We search 11 crystals of two elements for a minimum direct gap of 2.848 eV, within 0.060 eV. One candidate is calculated at a time, with WC in Quantum ESPRESSO. The crystal structures were relaxed with PBEsol before these calculations.

Candidates and their known mean atomic mass:

| candidate | structure | mean atomic mass (u) |
|---|---|---|
| RbO | P-62m | 50.7 |
| CsO | P-62m | 74.5 |
| Ge3N4 | P6_3/m | 39.1 |
| CdS | P6_3mc | 72.2 |
| AlSb | zinc blende | 74.4 |
| ZnTe | wurtzite | 96.5 |
| NaO | P-62m | 19.5 |
| Ta2O5 | I4/mmm | 63.1 |
| KO | P-62m | 27.5 |
| LiO | P-62m | 11.5 |
| GeO2 | P3_221 | 34.9 |

Among crystals of two elements, a higher mean atomic mass mostly goes with a smaller minimum direct gap. Earlier results show this, and the search uses it. The first candidate is Ta2O5. Its minimum direct gap comes out as 1.654 eV. This falls short. The next candidate, NaO, has a lower mean atomic mass of 19.5 u. Its result is 2.322 eV. The result is below the target. Next is LiO, whose mean atomic mass is lower, at 11.5 u. It gives 2.888 eV. LiO gives 2.888 eV and meets the target. It took three runs in all.